At what biaxial strain in the (001) plane does the mean nearest-neighbour distance of Al3SbAs2 (I-4m2) come to 2.510 Å, within 0.002 Å? To find out, we ran r2SCAN calculations in the unnamed plane-wave code at several settings. The settings open to us are -2, -1, 0, +1 and +2 %, and no runs are possible in between.

The search begins at -2 %, where the value is 2.491 Å. Our current value is too low. Physics points the way here: stretching a crystal usually moves its atoms apart. Following that, we moved to -1 % and obtained 2.500 Å. A linear estimate based on the last two runs suggests about +0.1 %, so the next run is at 0 %, which comes out at 2.509 Å. The result is within the tolerance, which completes the search after three runs.